**A hunt through films that contain iron for a target net spin moment per atom**

The search is for one of 13 films that contain iron with a net spin moment per atom of 2.22 μB, give or take 0.05 μB. Each candidate is calculated in turn with revPBE in FLEUR. For the geometry, an earlier relaxation with PBEsol was used.

The table below collects the density of states near the Fermi level of each candidate, taken from earlier calculations.

| candidate | crystal structure | film | DOS within 0.2 eV of the Fermi level (states/eV per atom) |
|---|---|---|---|
| FeCo(001) | – | 8 Å, Fe at the surface | 1.250 |
| FeCo2Ge(110) | Heusler | 8.0 Å | 0.533 |
| GaFe3(110) | – | 8 Å, Fe at the surface | 0.913 |
| Fe2Ni3Pt3(111) | – | 8 Å, Pt at the surface | 0.764 |
| FePt(11-20) | R-3m | 9.4 Å | 0.870 |
| Ga2Fe3Ru3(110) | – | 8 Å, Ru at the surface | 0.963 |
| Fe2CoPd(110) | P4/mmm | 7.6 Å | 0.868 |
| Fe3Ni(111) | Cu3Au type | 4.1 Å | 1.084 |
| FeNi3(111) | – | 8 Å, Ni at the surface | 0.799 |
| Fe3Ge(111) | Cu3Au type | 4.1 Å | 1.003 |
| FeIrRu(0001) | – | 13 Å, Fe at the surface | 1.200 |
| FeB(001) | Pnma | 7.9 Å | 0.629 |
| Al2FeNi3(110) | – | 12 Å, Fe at the surface | 0.630 |

Earlier results for films that contain iron offer a useful guide: those with a higher density of states near the Fermi level mostly have a larger net spin moment per atom as well.

First up is FeB(001), and its net spin moment per atom is 0.85 μB.

That falls short of the target, which points to a higher density of states near the Fermi level. The choice is FeIrRu(0001), with a density of states near the Fermi level of 1.200 states/eV per atom, and it comes out at 0.93 μB.

Since the value falls short, we look for a higher density of states near the Fermi level and choose FeCo(001), with 1.250 states/eV per atom. Its result is 2.19 μB.

With this result, the search is over: this is the crystal we wanted, found after three runs.